Strain along the line at right angles to a shortest lattice vector under uniaxial stress needed to reach a target band gap in AuBr (single layer)

Using WC in PySCF 2.15.1, we determine at which strain along the line at right angles to a shortest lattice vector under uniaxial stress the band gap of AuBr (single layer) comes to 1.907 eV, within 0.004 eV. All structures were first relaxed with PBEsol. Only then were the listed properties calculated, with a different method. The data set covers the settings 0, +1.5, +3 and +6 % and no others.

The search starts at +3 %, and the value there is 1.938 eV. The value is above the target. One run alone does not show the direction, so we try 0 % next and obtain 1.896 eV. With the target bracketed by the runs at 0 % and +3 %, the next setting is +1.5 %, between them. This gives 1.907 eV. This is within the tolerance, so the search ends here.